Target: a mean nearest-neighbour distance of 1.8714 Å ± 0.0020 Å for ReMoO6 (P4/mmm). Runs with LDA in the unnamed code vary the biaxial strain in the (001) plane until the target is met. Runs are possible only at -2, -1, +1 and +2 %.

A run at +1 % opens the search with 1.8658 Å. With the value too low, the search turns to +2 %, because stretching a crystal usually moves its atoms apart. The run gives 1.8726 Å. The value falls within the tolerance. No further run is needed.